**Search among crystals that contain bismuth for a target mean nearest-neighbour distance**

Among 11 crystals that contain bismuth, one with a mean nearest-neighbour distance of 2.58 Å is sought. The tolerance is 0.02 Å. Candidates are calculated one after another with PBE+D3(BJ) in the unnamed code.

The candidates and their known mean atomic mass are listed below.

| candidate | structure | mean atomic mass (u) |
|---|---|---|
| TlBi | P4/mmm | 207 |
| Y2Bi2AsCl | P3m1 | 118 |
| Bi2Sb4Te9 | C2/m | 137 |
| Bi3SbSe6 | R-3m | 122 |
| Bi3SbTe6 | Cm | 151 |
| ScBiTe2S | R3m | 108 |
| BiSbSe3 | R3m | 114 |
| Bi4Se3S3 | P2/m | 117 |
| BiSbS3 | Cm | 85 |
| TiBiO3 | R-3 | 61 |
| Bi2I5Br | Cm | 142 |

Among crystals that contain bismuth, a higher mean atomic mass mostly goes with a larger mean nearest-neighbour distance. The search uses this to pick candidates.

1. Bi2Sb4Te9 is calculated first. It gives 3.04 Å.
2. The target is lower than this. A lower mean atomic mass is needed. BiSbS3, with 85 u, yields 2.57 Å.

This value is close enough to the target. No further crystal is checked.